We seek the share of As replaced by P for which the calculated volume per atom of AlGa4SbAs4 (Cm) equals 21.97 Å³ within 0.10 Å³. All runs use PBEsol in the unnamed code. Calculations are available only at the following settings: 0, 25, 50, 75 and 100 %.

Starting at 100 %, the calculation gives 21.65 Å³. Since the first run sat at the end of the available range and fell short of the target, the remaining candidates all lie on one side. 50 % is taken next and yields 22.69 Å³. A straight line through the last two runs reaches the target at about 85 %. The nearest available setting is 75 %, which gives 22.16 Å³. Results for the neighbouring settings 75 % and 100 % enclose the target of 21.97 Å³, but no available setting lies within the tolerance. The best result is that of 75 %: 22.16 Å³. A linear estimate places the target at about 84 %.